Search for the biaxial strain in the (001) plane that gives GeSnO4 (P2_1/c) a target minimum direct gap

At which biaxial strain in the (001) plane does GeSnO4 (P2_1/c) have a minimum direct gap of 0.68 eV? A deviation of up to 0.01 eV is accepted. The search uses PBE+D3(BJ) calculations run in VASP 6.6.1. Structures were not relaxed in this step. They had been relaxed beforehand with PBE. Runs are possible only at the following settings: -0.8, 0, +0.8 and +1.6 %.

The first run is made at 0 %. It gives 0.76 eV. The result lies above the target. The direction of change is not yet known. A second run follows at +0.8 %. It gives 0.70 eV. The target is still ahead in the same direction. The run at +1.6 % gives 0.65 eV. Between +0.8 % and +1.6 % there is no further setting. Their results enclose the target of 0.68 eV. Each result is outside the tolerance. The nearest is +0.8 %. It gives 0.70 eV. The target would be reached at about +1.12 % on a straight line.

The table that follows records each run of the procedure above in its order of execution.

| strain (%) | minimum direct gap (eV) |
|---|---|
| 0 | 0.76 |
| 0.8 | 0.70 |
| 1.6 | 0.65 |